The question considered here is which pressure gives Zn5CdO6 (P3m1) a change in volume per atom of −2.5 %, to within 0.3 %. It is answered with WC calculations carried out in SIESTA 5.4.2. The set of settings at which calculations were possible is limited to 4, 8, 12 and 16 GPa.

A first run is made at 12 GPa, giving −7.1 %. This falls below the target. A second calculation, at 16 GPa, is needed to determine the direction of change, and it gives −8.7 %. A linear estimate from the last two runs places the target near 0.5 GPa. The closest setting that can be used is 4 GPa, and there the value is −2.6 %. With this result inside the tolerance, the search is complete after three runs.

A summary of all runs, in the sequence in which they were made, is provided below.

| pressure (GPa) | change in volume (%) |
|---|---|
| 12 | −7.1 |
| 16 | −8.7 |
| 4 | −2.6 |